### Which of the crystals that contain cadmium has the desired minimum direct gap?

The question is which of 12 crystals that contain cadmium has a minimum direct gap of 3.479 eV, within 0.090 eV. The minimum direct gap was calculated for one candidate at a time, with PBEsol in the unnamed code. From earlier calculations, the formation energy is already available for all candidates:

```
candidate            formation energy (eV/atom)
ZnCd4Te4Se (I-4m2)                      −0.4094
CdSO4 (Pmn2_1)                          −1.4426
Cd3TeSeS (Imm2)                         −0.5084
Na6CdI8 (Fm-3m)                         −1.2872
ZnCd2S3 (C2)                            −0.6975
ZnCdTe2 (Pmc2_1)                        −0.3799
Cd4Te3Se (P-4m2)                        −0.4198
CdAg2SiS4 (I-42m)                       −0.4662
ThCdSe3 (Cmcm)                          −1.2430
Zn5Cd5Te8S2 (Cm)                        −0.4043
Mg2ZnCdS4 (P3m1)                        −1.0635
SrLi2CdSb2 (Pmc2_1)                     −0.6644
```

Earlier results for crystals that contain cadmium show that those with a higher formation energy mostly have a smaller minimum direct gap, and this is used to guide the choice of candidates.

The calculation for ZnCd2S3, the first candidate, gives 1.253 eV.

Since the result is below the target, I chose a crystal with a lower formation energy, namely Na6CdI8 (−1.2872 eV/atom), which gave 2.571 eV.

That is too low, so the next candidate should have a lower formation energy: CdSO4, at −1.4426 eV/atom. It gave 3.515 eV.

This crystal is accordingly the one that was being looked for, and no further candidates need to be examined.